A search for a wanted minimum direct gap among crystals that contain oxygen

We search 10 crystals that contain oxygen for one with a minimum direct gap of 4.524 eV. A deviation of up to 0.100 eV is accepted. Each candidate is calculated in turn with PBEsol in Quantum ESPRESSO.

The table below gives the formation energy for each candidate. These values come from earlier calculations.

```
candidate     structure  formation energy (eV/atom)
In2O3             P-3m1                       −1.53
Zr2Pb3O7         I4/mmm                       −2.24
CsLiTa2O6           R3m                       −2.58
YAl2Cu3O6          C2/m                       −2.15
Ta2Sn2Pb4O13       Imm2                       −1.97
LiTaNbHO6            R3                       −2.33
KLiNb2O6             R3                       −2.57
SrZrAl2O6           R32                       −3.11
Sc3Ti2N3O4         Immm                       −2.32
YSc2AlO6            R-3                       −3.39
```

Earlier results for crystals that contain oxygen show a pattern. Those with a higher formation energy mostly have a smaller minimum direct gap. This guides our choice among them.

1. First, In2O3 is calculated. Its minimum direct gap is 0.724 eV.
2. This result is too low. A crystal with a lower formation energy is tried next. That is SrZrAl2O6, with a formation energy of −3.11 eV/atom. It gives 3.599 eV.
3. The result is too low. The search moves to a lower formation energy. The next candidate is YSc2AlO6, at −3.39 eV/atom. It yields 4.569 eV.

The value meets the target of 4.524 eV. The search ends with this crystal.